# Tuning the band gap of ZrS2 (CdI2 type) through the number of layers

Using SIESTA with RPBE, we search for the number of layers at which the band gap of ZrS2 (CdI2 type) equals 0.909 eV to within 0.010 eV. The crystal structures used here had been relaxed beforehand with PBE+D3(BJ). Calculations can be run only at the settings 1, 2, 3 and 4 layers.

Our starting point is 3 layers. There the result is 0.991 eV. The result exceeds the target, and we do not yet know which way to go. So we try 2 layers, where the value is 1.029 eV. That took us further from the target, so we try 4 layers instead, on the other side, and obtain 0.913 eV. This is within the tolerance, so the search ends here.